Among 9 crystals that contain magnesium, which one has a formation energy of -2.46 eV/atom, to within 0.08 eV/atom? Candidates are calculated one after the other with r2SCAN in the unnamed code.

The table below gives the known mean atomic mass of every candidate.

| candidate | mean atomic mass (u) |
|---|---|
| Mg2SnS3 (Immm) | 43.92 |
| MgBe3O4 (I-42m) | 14.42 |
| MgSnO3 (R-3) | 38.20 |
| Ba2MgAs2 (Cmc2_1) | 89.76 |
| Mg6TeSe5 (P3m1) | 55.69 |
| Mg4HfSiO8 (F-43m) | 30.84 |
| Mg3ZnGe2O8 (R-3m) | 29.40 |
| Mg2Zn2CdSe5 (I-4m2) | 68.66 |
| MgHfO3 (R-3) | 50.16 |

Previous calculations on crystals that contain magnesium show a tendency for the formation energy to be higher when the mean atomic mass is higher. This tendency informs the choice of the next candidate.

MgHfO3 is taken as the first candidate. The calculated formation energy is -3.41 eV/atom. This is too low, so a crystal with a higher mean atomic mass is chosen next: Mg2Zn2CdSe5, with a mean atomic mass of 68.66 u. It gives -1.06 eV/atom. On a linear estimate from the last two results, the target corresponds to a mean atomic mass of about 57.64 u. The candidate nearest to this is Mg6TeSe5, at 55.69 u, and the calculation gives -1.39 eV/atom. After three runs, the workflow stops with no result in the required range. The selection rule, applied to the values computed so far, indicates a mean atomic mass between 50.16 u and 55.69 u for the wanted crystal. None of the candidates not yet computed lies in this range. The value closest to it is -3.41 eV/atom, obtained for MgHfO3.